# Films with (100) faces that contain silicon: selection by work function

Which of 12 films with (100) faces that contain silicon has a work function of 5.02 eV, within 0.07 eV? To answer this, the work function is calculated for one candidate at a time with PBEsol in VASP 6.6.1. Earlier calculations give the mean nearest-neighbour distance of each candidate, as listed below.

| candidate | crystal structure | film | mean nearest-neighbour distance (Å) |
|---|---|---|---|
| CoNi2PtSi8(100) | – | 8 Å, Pt at the surface | 2.31 |
| HfNi2Si2(100) | I4/mmm | 7.4 Å | 2.33 |
| ZrHf3Si4(100) | – | 14 Å, Zr at the surface | 2.55 |
| CsFe2SiAs(100) | I4mm | 3.7 Å | 2.52 |
| BaSr2Si3(100) | – | 7 Å, Sr at the surface | 2.84 |
| PdPtSiGe(100) | Pmn2_1 | 5.4 Å | 2.40 |
| CoNiPdSi6(100) | Imm2 | 7.7 Å | 2.33 |
| IrSi(100) | Pnma | 11.1 Å | 2.39 |
| Co2SiGe(100) | P2_1 | 13.4 Å | 2.31 |
| Y2AlSi2(100) | Immm | 8.1 Å | 2.65 |
| PtRuRe2Si2(100) | Pmn2_1 | 7.9 Å | 2.43 |
| Al3Ni2Si(100) | – | 13 Å, Si at the surface | 2.47 |

For films with (100) faces that contain silicon, earlier results indicate that the work function is mostly smaller where the mean nearest-neighbour distance is larger. This trend guides the choice.

First in line is Al3Ni2Si(100). Its calculated work function is 4.80 eV.

Because the last result is too low, PtRuRe2Si2(100) is chosen next for its smaller mean nearest-neighbour distance, 2.43 Å. It yields 5.07 eV.

The result matches the target of 5.02 eV within the tolerance, so this is the crystal that was looked for.